**Which biaxial strain in the (001) plane gives Ca2Cr2O5 (Pbam) the strain normal to the plane we want?**

Using PET-OMat-S in UPET, I look for the biaxial strain in the (001) plane at which the strain normal to the plane of Ca2Cr2O5 (Pbam) equals 0.903 %, within 0.200 %. Keep in mind that the calculations cover just -2, -1, +1 and +2 %. Values in between were not computed.

I begin with +1 %, which yields −0.832 %. With the value too low, I look at what we know: a crystal that is stretched in a plane usually gets thinner across it. This points me to −2 %, and that run gives 1.631 %.

A straight line through the last two runs reaches the target at about −1.1 %. The nearest setting available is −1 %, and it gives 0.833 %. The result lies within the tolerance, so I am done after three runs.